At which biaxial strain in the (001) plane does the band gap of SnSiO4 (Cmmm) come to 1.99 eV, within 0.01 eV? Calculations with PBEsol, run in VASP, are used to settle this. Runs are possible only at the following settings: -0.5, 0, +0.5 and +1 %.

Starting at 0 %, the workflow obtains 2.07 eV.

This is too high, and a single run does not show which way the setting should move, so a second run follows at -0.5 %. It gives 2.15 eV.

A linear estimate based on the last two runs gives about +0.50 %, and the run at the nearest available setting, +0.5 %, results in 1.99 eV.

This meets the target of 1.99 eV: at +0.5 % the value is 1.99 eV, after three runs in total.